Which of the point defects in crystals that contain calcium has the desired maximum gap near the Fermi level?

One at a time, 10 point defects in crystals that contain calcium are examined with PBE in CP2K 2026.2 to find a crystal whose maximum gap near the Fermi level comes to 6.5 eV, within 0.1 eV.

Previous calculations have established the change in volume per atom of all the candidates, which are summarised in the table below.

| candidate | crystal structure | defect | change in volume (%) |
|---|---|---|---|
| Ca3SbAs | Pmm2 | 5.56% La, −1% biaxial strain in the (001) plane | 0.13 |
| Ca2AsCl | P3m1 | Cu-doped, +1.5% biaxial strain in the (0001) plane, cell of 36 atoms | 0.65 |
| SrCaTi2O6 | I-42m | 16.7% Cl | 18.62 |
| Sr2CaO3 | P-3m1 | 8.33% N, −2.4% biaxial strain in the (0001) plane | 0.75 |
| CsCaYTe3 | Cmcm | S-doped, cell of 36 atoms | -1.46 |
| Ca4P2O | Fmmm | F-doped, +1.5% biaxial strain in the (110) plane, cell of 35 atoms | 0.31 |
| CaSnO3 | cubic perovskite | Sr-doped, cell of 40 atoms | 0.45 |
| Ca4Te3Se | Pm-3m | Pb-doped, cell of 32 atoms | 0.72 |
| SrCaH4 | P4/mmm | 12.5% O | 0.69 |
| CaF2 | I4/mmm | Lu-doped, +1% biaxial strain in the (001) plane, cell of 24 atoms | 0.98 |

Among point defects in crystals that contain calcium, previous calculations indicate that a larger change in volume per atom usually goes with a larger maximum gap near the Fermi level. This trend informs which candidate to examine next.

Calculated first, F-doped Ca4P2O has a maximum gap near the Fermi level of 1.4 eV. Since the value is too low, the next candidate should have a larger change in volume per atom. Lu-doped CaF2, with 0.98 %, gives 6.5 eV. This crystal is therefore the one sought, and the search ends here.